This page records a search for the pressure that brings the lattice parameter c of Cd5Se2S3 (R3m) to 51.22 Å (tolerance 0.10 Å), using PET-OMat-S as implemented in UPET. Calculations are available only at 0, 2, 4 and 8 GPa.

The first run, at 0 GPa, gives 52.40 Å.

So far the value is too high. It is known that pressure usually shortens the lattice parameters. The search therefore continues with 2 GPa, and the result is 51.77 Å.

A linear estimate from the last two results places the target near 3.7 GPa, so the next run is made at 4 GPa, yielding 51.23 Å.

With 51.23 Å at 4 GPa, the target of 51.22 Å is met after three runs.

The runs described above are listed below in the order in which they were carried out.

| pressure (GPa) | c (Å) |
|---|---|
| 0 | 52.40 |
| 2 | 51.77 |
| 4 | 51.23 |